**Screening films with (010) faces for a target ionisation energy**

Aim: among 14 films with (010) faces, find one with an ionisation energy of 6.00 eV, within 0.10 eV. Candidates are calculated one by one with PBEsol in VASP.

Known mean nearest-neighbour distance per candidate, taken from previous calculations:

| candidate | crystal structure | film | mean nearest-neighbour distance (Å) |
|---|---|---|---|
| Al3GaSb3P(010) | Cm | 4.2 Å | 2.4659 |
| AlB3P2N2(010) | Cm | 4.6 Å | 1.6527 |
| SrF2(010) | Pnma | 3.8 Å | 2.3650 |
| MgZn3O4(010) | Amm2 | 11.7 Å | 1.9091 |
| Ag2SO4(010) | Fddd | 8.5 Å | 1.7151 |
| TaCrO4(010) | Cmmm | 6.6 Å | 1.9171 |
| Ga2InP3(010) | Imm2 | 5.9 Å | 2.3731 |
| Al2InAs2P(010) | Cm | 6.1 Å | 2.4173 |
| AlGaInAs3(010) | Imm2 | 8.2 Å | 2.4764 |
| Ca2SnO4(010) | Pbam | 4.8 Å | 2.1019 |
| NbVO5(010) | Cm | 9.3 Å | 1.7453 |
| Li2NbSbO6(010) | Amm2 | 13.3 Å | 1.8928 |
| AlGa3Sb4(010) | Cm | 4.3 Å | 2.6110 |
| Al3InBi3As(010) | Cm | 11.1 Å | 2.6248 |

Earlier results for films with (010) faces show that a larger mean nearest-neighbour distance mostly goes with a lower ionisation energy. This guides the choice of the next candidate.

Starting with AlGaInAs3(010), the ionisation energy comes out as 5.03 eV. Since the value is below the target, Ca2SnO4(010) follows, with its smaller mean nearest-neighbour distance of 2.1019 Å. It gives 4.78 eV. Ca2SnO4(010) does not follow the rule of thumb: its result is further from the target. Other factors besides the mean nearest-neighbour distance play a part. A smaller mean nearest-neighbour distance should raise the result. Candidate Ag2SO4(010) (1.7151 Å) gives 6.15 eV. A straight line through the last two results puts the target at a mean nearest-neighbour distance of about 1.7575 Å. Nearest among those left: NbVO5(010) (1.7453 Å), giving 6.70 eV. Against the rule of thumb, NbVO5(010) lands further from the target. The mean nearest-neighbour distance alone does not decide the result. Since the value is above the target, MgZn3O4(010) follows, with its larger mean nearest-neighbour distance of 1.9091 Å. It gives 5.97 eV. This crystal is the one sought. Search complete.